**Adjusting the pressure to reach a set mean nearest-neighbour distance in Al3Cu3Ag2 (C2/m)**

Using PBEsol in VASP 6.6.1, we determined the pressure required for the mean nearest-neighbour distance of Al3Cu3Ag2 (C2/m) to equal 2.5205 Å within 0.0020 Å. Runs are available at 0, 2, 4 and 6 GPa and at no other settings.

The first calculation, at 0 GPa, gave 2.5453 Å.

It is known that pressure usually brings the atoms closer together. With the current value too high, the search moved to 4 GPa, where the result was 2.5216 Å.

With this value inside the tolerance, the search was concluded.